**Search among crystals that contain magnesium for a specified mean nearest-neighbour distance**

A crystal with a mean nearest-neighbour distance of 2.695 Å, within 0.030 Å, was searched for among 11 crystals that contain magnesium. To this end, the mean nearest-neighbour distance was computed with VASP 6.6.1, using PBE, for one candidate at a time.

The table below summarizes the mean atomic mass of the candidates, which was known prior to the search.

```
candidate   structure  mean atomic mass (u)
MgFeO2         P4/mmm                 28.04
MgHfSi2O7          C2                 33.72
Mg7GeN6          Ibam                 23.34
Mg4N            Pm-3m                 22.25
MgZn2SbP         P4mm                 61.56
BaSrMg4Bi4      P-3m1                115.81
CsRbMg2F6       P-6m2                 38.10
MgAuSn         P6_3mc                113.33
Sr3Mg3N4         P2/m                 39.18
MgAu        CsCl type                110.64
Mg5Te4S           R3m                 66.40
```

Candidates were selected with the help of earlier results for crystals that contain magnesium, which show that a higher mean atomic mass mostly coincides with a larger mean nearest-neighbour distance.

The first candidate was CsRbMg2F6, for which a mean nearest-neighbour distance of 2.239 Å was obtained. Since the value fell short of the target, Mg5Te4S, with a higher mean atomic mass of 66.40 u, was calculated next, yielding 2.703 Å. Since this result lies within the tolerance, the search was concluded with this crystal.